The question is at which thickness of a film with (100) faces the surface energy of VO2 (rutile) reaches 1.22 J/m², within 0.01 J/m². This can be answered with calculations using LDA in Quantum ESPRESSO. The set of settings is fixed at 4.5, 6.8, 9.1 and 11.3 Å, and runs outside that set are not possible.

A first run at 11.3 Å comes out at 0.98 J/m². The first run used a setting at one end of the range, and its value came out too low. That leaves only the settings on one side, so the next run uses 6.8 Å. It gives 1.08 J/m².

That moved in the right direction but not far enough. Going further, to 4.5 Å, gives 1.22 J/m². This result is close enough to 1.22 J/m², and the search ends after three runs.